**Determination of the strain along [001] under uniaxial stress at which ZnSnSb2 (I-42d) attains a specified volume per atom**

At which strain along [001] under uniaxial stress does the volume per atom of ZnSnSb2 (I-42d) come to 31.05 Å³, to within 0.01 Å³? This is answered here by PBEsol calculations using VASP 6.6.1. No settings other than -0.8, 0, +0.8 and +1.6 % are available for runs.

The first run, at 0 %, gives 31.08 Å³. A value that is too high has been obtained up to this point. Given that stretching a crystal usually gives it more volume, the next run is made at -0.8 %. The result is 31.01 Å³. A setting that meets the tolerance is not found. The target, 31.05 Å³, is bracketed by the results for the neighbouring settings -0.8 % and 0 %. The closer of these is 0 %, which gives 31.08 Å³. An estimate of about -0.34 % for the setting that would reach the target is obtained by linear interpolation.